## Searching among crystals of space group R3 for a crystal with a chosen effective hole mass

This search looks among 12 crystals of space group R3 for an effective hole mass of 1.26 mₑ within 0.07 mₑ. Each candidate is calculated in turn with r2SCAN in GPAW.

Listed here is band gap for the candidates, as found in earlier calculations.

| candidate | band gap (eV) |
|---|---|
| Al2SnPbO6 | 1.7 |
| Al3InO6 | 4.5 |
| MgZrCdGeO6 | 3.7 |
| Al2GaInS6 | 2.2 |
| Lu2YScO6 | 4.7 |
| Na2TaNbS6 | 1.2 |
| CaCdSn2O6 | 2.5 |
| Ag3SI | 0.9 |
| Ge7C5 | 0.7 |
| Al2Se3 | 1.6 |
| ScAlSnPbO6 | 2.8 |
| ScIn5N6 | 0.9 |

Earlier results for crystals of space group R3 show that those with a larger band gap mostly have a larger effective hole mass. This guides the choice among the candidates.

For the first candidate, Al3InO6, the effective hole mass comes out at 2.10 mₑ. Since the result is too high, CaCdSn2O6 is chosen next for its smaller band gap of 2.5 eV, and it gives 2.19 mₑ. Against the rule of thumb, CaCdSn2O6 lands further from the target, which shows that band gap alone does not decide. The search continues. Since the result is too high, Ge7C5 is chosen next for its smaller band gap of 0.7 eV, and it gives 0.28 mₑ. Joining the last two results by a straight line gives a band gap of about 1.6 eV. Al2Se3, with 1.6 eV, is nearest among those left and yields 1.26 mₑ. That matches 1.26 mₑ closely enough, so the search stops after four runs.